Finding the pressure that sets the effective hole mass of CS2 (Pbcn)

We look for the pressure at which CS2 (Pbcn) has an effective hole mass of 0.88 mₑ. A deviation of up to 0.01 mₑ is accepted. Each run is a HISS calculation with the unnamed code. Before these calculations, all structures had been relaxed with HSE06+D3. Runs can be done at 0, 0.5, 1, 1.5 and 2 GPa and nowhere else. Any answer has to come from one of these settings.

Starting point: 0 GPa. This gives 1.34 mₑ.

The opening run used one end of the settings. Its value is above what we want. Only the settings on one side can help now. With 1 GPa, the result is 0.98 mₑ.

From a linear estimate, the target lies at about 1.28 GPa. We pick 1.5 GPa, the nearest available setting, and get 0.91 mₑ.

The last change helped but did not reach the target. We go further, to 2 GPa, and get 0.86 mₑ.

None of the available settings hits the target of 0.88 mₑ. It sits between the results for the adjacent settings 1.5 GPa and 2 GPa. Both are outside the tolerance. Of the two, 2 GPa is closer, with 0.86 mₑ. Linear interpolation reaches the target at about 1.80 GPa.